Adjusting biaxial strain in the (001) plane to obtain a given mean nearest-neighbour distance for SiGe2Sn (I-42d)

At which biaxial strain in the (001) plane does the mean nearest-neighbour distance of SiGe2Sn (I-42d) reach 2.4459 Å, within 0.0010 Å? Calculations with PET-MAD-S 1.6 in UPET 0.3.1 are used to answer this. Calculations are available at -3, -2, -1 and 0 % and at no other settings.

The search opens with a run at −2 %, which gives 2.4546 Å.

It is known that stretching a crystal usually moves its atoms apart. Given a value that is too high, the search turns to −3 %, where the result is 2.4465 Å. That is close enough to the target of 2.4459 Å, so no further run is needed.